This search targets a strain normal to the plane of 1.05 % (within 0.10 %) for AlGa3O6 (R3) by varying the biaxial strain in the (10-10) plane. All runs use PET-OMAD-S in UPET 0.3.1. The settings available to me were -1.6, -0.8, +0.8 and +1.6 %, and I have no results in between.

The initial run at +1.6 % gives a value of -1.16 %.
At this point my result was too low. It is known that a crystal that is stretched in a plane usually gets thinner across it, so the next setting I chose was +0.8 %, and it yielded -0.59 %.
A straight line through the last two runs reaches the target at about -1.50 %. The nearest available setting is -1.6 %, which gives 1.29 %.
With the target bracketed by -1.6 % and +0.8 %, I try -0.8 %, which lies between the two, and find 0.62 %.
Neither -1.6 % nor -0.8 % reaches 1.05 % within the tolerance, although these neighbouring settings enclose it. I therefore report -1.6 %, whose result of 1.29 % is the closest. From a linear interpolation between the two results, the target would be met at about -1.31 %.

For completeness, I list every run in the sequence in which it was carried out.

| strain (%) | normal strain (%) |
|---|---|
| 1.6 | -1.16 |
| 0.8 | -0.59 |
| -1.6 | 1.29 |
| -0.8 | 0.62 |